At which strain along [001] under uniaxial stress does the maximum zone-centre phonon frequency without LO shift of Ba2GeO4 (I4/mmm) reach 558 cm⁻¹, within 2 cm⁻¹? HISS calculations in the unnamed code answer this. The entries for this crystal cover -1, 0, +1 and +2 % and no other settings.

At +1 %, the starting point, the result is 561 cm⁻¹. Too high so far. A second run at -1 % fixes the direction and gives 586 cm⁻¹. The change moved away from the target. A run on the other side, at +2 %, gives 552 cm⁻¹. Settings +1 % and +2 % are adjacent and their results enclose the target of 558 cm⁻¹. Neither lies within the tolerance, so the search ends without a match. The nearest result is 561 cm⁻¹, from +1 %. Interpolating linearly gives about +1.3 %.